## Which of the crystals with the half-Heusler structure has the elastic constant C12 we want?

We search 11 crystals with the half-Heusler structure for one with an elastic constant C12 of 44.20 GPa, allowing 3.00 GPa either way. Each candidate is calculated on its own, with PET-OMAD-S in UPET 0.3.1.

Each candidate's mean nearest-neighbour distance is known from earlier calculations, as shown in this table:

```
candidate  mean nearest-neighbour distance (Å)
YPtBi                                   2.8781
InAuBi                                  2.9350
NaSrP                                   3.0260
ZrCoAs                                  2.5034
MgNiSb                                  2.6033
NbRhPb                                  2.6904
YPtSb                                   2.8288
CaAuSb                                  2.9027
MgAgAs                                  2.6841
LiCdBi                                  2.9425
InCuGe                                  2.6695
```

Earlier results for crystals with the half-Heusler structure show that those with a larger mean nearest-neighbour distance mostly have a lower elastic constant C12. We use this to guide our choice. The first candidate is InCuGe, which gives 73.23 GPa. The value is above the target. We move to a larger mean nearest-neighbour distance and pick YPtSb, with 2.8288 Å, which gives 71.86 GPa. Since the result is too high, the next candidate should have a larger mean nearest-neighbour distance. We take LiCdBi (2.9425 Å) and get 29.37 GPa. Following a straight line through the two latest results, we want a mean nearest-neighbour distance near 2.9028 Å. CaAuSb, with 2.9027 Å, is the closest one left. It gives 43.86 GPa. So this is the crystal we were looking for, and the search stops here after four runs.